At which share of Bi replaced by Sb would the band gap of Bi2Te2Se (single layer) come to 0.94 eV, within 0.01 eV? We answered this with LDA runs in GPAW 26.7.0 with local orbitals. The structures had been relaxed beforehand with PBE. Runs were possible only at 0, 25, 50, 75 and 100 %.

At 100 %, the first result was 0.75 eV. Because the first run, at an extreme setting, already gave a value that was too low, the search could only move in one direction. 50 % came next and gave 0.82 eV. The previous step fell short, so 25 %, further along, came next. It gave 0.88 eV. A straight line through the last two runs reached the target at about 0 %. The nearest available setting was 0 %, which gave 0.94 eV. The value was within the tolerance, which ended the search.